## Share of Zr replaced by Sn and the lattice parameter c of ZrO2 (P4_2/nmc)

Calculations with MACE-MPA-0 in MACE 0.3.16 are used to locate the share of Zr replaced by Sn at which the lattice parameter c of ZrO2 (P4_2/nmc) equals 5.3778 Å to within 0.0080 Å. Runs are available only at 0, 25, 50, 75 and 100 %.

We begin at 75 % and obtain 5.4633 Å. This is too high, and one run does not show which way to go, so a second run is made at 25 %. It gives 5.3313 Å.

A straight line through the last two runs reaches the target at about 43 %. The nearest available setting, 50 %, gives 5.3759 Å. This is within the tolerance, and the search ends.